Aim: find the pressure at which AlGaIn2Se6 (P-6m2) has a density of 5.501 g/cm³ (tolerance 0.006 g/cm³). Method: PBEsol, run in VASP. Only 0, 0.5, 1 and 1.5 GPa can be run, and nothing else is available.

First run at 0 GPa: 5.460 g/cm³. 0.5 GPa next, because the value is too low and pressure raises the density. Result: 5.502 g/cm³. This is close enough to 5.501 g/cm³, so the search ends here, after two runs.